# Target band gap for C (diamond): a scan over biaxial strain in the (001) plane

This search looks for the biaxial strain in the (001) plane that brings the band gap of C (diamond) to 4.048 eV. A deviation of up to 0.010 eV is accepted. All runs use r2SCAN+D3(BJ) in VASP. Only the settings -2.25, -1.5, -0.75 and 0 % were available for the runs.

The starting point is 0 %. It gives 4.342 eV. Since the first setting lies at one end of the range, a result that is too high leaves only one side open. The search moves to -0.75 %. This run gives 4.247 eV. A linear estimate from the last two points puts the target near -2.32 %. We run at -2.25 %, the closest setting available. The result is 4.049 eV. The tolerance is met, and the search stops after three runs.

The table below lists all runs described above, in the order in which they were made.

```
strain (%),band gap (eV)
0,4.342
-0.75,4.247
-2.25,4.049
```